The question is which share of Pt replaced by Au brings the distance to the site's neighbours of TiPt8 (I4/mmm) to 2.8025 Å, within 0.0006 Å. Each run uses PBEsol in the unnamed code. Available settings for runs: 0, 4.17, 6.25 and 12.5 %, and none in between.

At 4.17 %, the result is 2.7938 Å. Too low so far. With a single run the direction is unknown, so 0 % is tried next: 2.7769 Å. The last two runs, joined by a straight line, point to about 6.3 %. 6.25 % is the closest available and gives 2.8012 Å. The step helped but fell short. A run further on, at 12.5 %, yields 2.8043 Å. No setting meets the target of 2.8025 Å. It lies between the results of the neighbouring settings 6.25 % and 12.5 %, but neither is within tolerance. The closest is 6.25 %, at 2.8012 Å. A straight line between the two results reaches the target at about 8.9 %.